### Matching a set value of volume per atom in a screen of crystals of three elements

It was to be determined which of 11 crystals of three elements has a volume per atom of 11.38 Å³ within 0.60 Å³. Candidates were calculated one after the other using MACE 0.3.16 at the MACE-MPA-0 level.

The mean atomic mass, already known for each candidate, is listed in the following table.

\begin{tabular}{lr}
\hline
candidate & mean atomic mass (u) \\
\hline
Ba4PbO5 (I4/m) & 83.65 \\
MgHg2Te3 (I-4m2) & 134.71 \\
Ni6As2P (P-6) & 59.22 \\
Nb3Al7Ru2 (Fmmm) & 55.81 \\
Al2Co3Pt3 (Fmmm) & 102.00 \\
GeSn2C (R3m) & 80.52 \\
Si2CN4 (Aea2) & 17.74 \\
In2CO3 (P6\_3/mcm) & 48.27 \\
ZrSiO4 (P-3m1) & 30.55 \\
NbSi4C5 (R3m) & 26.53 \\
Ge3SnTe4 (Cmmm) & 105.88 \\
\hline
\end{tabular}

Earlier results for crystals of three elements show that those with a higher mean atomic mass mostly have a larger volume per atom. This is used to guide the choice of candidates. The search was started with Ba4PbO5. Its volume per atom was found to be 21.17 Å³. The value exceeds the target. Accordingly, NbSi4C5, whose mean atomic mass is lower at 26.53 u, was calculated next and yielded 11.38 Å³. This crystal is therefore the one that was sought, and the search is ended.